Selection by minimum optical phonon frequency within a set of crystals of space group P3m1

This search covers 14 crystals of space group P3m1. The target is a minimum optical phonon frequency of 37.06 cm⁻¹, within 6.00 cm⁻¹. r2SCAN calculations in the unnamed plane-wave code are run for one candidate at a time.

The volume per atom of each candidate is known from earlier calculations. The values are listed below.

| candidate | volume per atom (Å³) |
|---|---|
| MgSnN2 | 14.033 |
| MgZn3SeS3 | 21.121 |
| ZnCd5Se6 | 27.798 |
| In6SbAs4P | 29.118 |
| MgSiN2 | 10.812 |
| MgGeN2 | 11.925 |
| Ga5InP6 | 21.134 |
| Ga6As5P | 22.314 |
| AlNiCu | 12.021 |
| TiNbGe | 17.453 |
| AuPdSnSb | 21.776 |
| NbSi4C5 | 11.145 |
| AlCuPt2 | 14.192 |
| CuPdSnSb | 19.619 |

Within crystals of space group P3m1, the volumes per atom and minimum optical phonon frequencies from earlier results mostly move in opposite directions. A larger volume per atom thus points to a lower minimum optical phonon frequency. This guides which candidate is tried next.

1. First, MgSiN2 is calculated. The result is 219.10 cm⁻¹.
2. This is too high. A crystal with a larger volume per atom is next: ZnCd5Se6, with 27.798 Å³. It gives 21.59 cm⁻¹.
3. This is too low. A crystal with a smaller volume per atom is next: Ga6As5P, with 22.314 Å³. It gives 41.05 cm⁻¹.

This crystal fulfils the target of 37.06 cm⁻¹. The search is complete.